### Which of the crystals of two elements reaches the wanted band gap

Which of 15 crystals of two elements has a band gap of 3.03 eV, within 0.30 eV? The candidates were calculated one at a time with r2SCAN+D4 in VASP to answer this. The table below lists the formation energy of each candidate, as known from earlier calculations.

```
candidate           formation energy (eV/atom)
TeI2 (rutile)                           -0.218
InSe (R3m)                              -0.669
AgSe3 (Im-3m)                            0.040
BiS2 (P6_3/mmc)                          0.003
Si3N4 (Fd-3m)                           -1.248
NaI (I4_1/amd)                          -1.524
Bi2O3 (Fd-3m)                           -1.324
LiN3 (R-3m)                             -0.256
AlSe (C2/m)                             -0.765
LiCl (zinc blende)                      -2.112
SiO2 (P3_221)                           -3.087
SiO2 (P4_12_12)                         -3.073
Ga2S5 (C2/m)                            -0.491
KN3 (R-3m)                              -0.239
CdCl2 (R-3m)                            -1.385
```

Since earlier results for crystals of two elements mostly pair a higher formation energy with a smaller band gap, candidates were chosen with this in mind. The first calculation, for Ga2S5, gives a band gap of 1.66 eV. Since the result lies below the target, the next candidate has a lower formation energy. It is Bi2O3, at -1.324 eV/atom, and it gives 2.84 eV. This is the crystal the search was looking for, so no further candidates were examined.